### Tuning the density of Si3Ge4C (Cm) through the biaxial strain in the (001) plane

We want to find the biaxial strain in the (001) plane at which the density of Si3Ge4C (Cm) reaches 4.45 g/cm³, within 0.01 g/cm³. To answer this, we run r2SCAN calculations in VASP 6.6.1. For this question, results are available only for -3.6, -2.4, -1.2 and 0 %.

We begin at -1.2 %, which gives 4.37 g/cm³. We know that stretching a crystal usually lowers its density. With the current value too low, this points to -3.6 % as the next setting, and the run there gives 4.52 g/cm³. Fitting a straight line to the last two points, we expect the target at roughly -2.5 %. The closest available choice, -2.4 %, yields 4.45 g/cm³. This is within the tolerance, so the search ends here.

For reference, here are all of these runs again, in the order in which they were made.

| strain (%) | density (g/cm³) |
|---|---|
| -1.2 | 4.37 |
| -3.6 | 4.52 |
| -2.4 | 4.45 |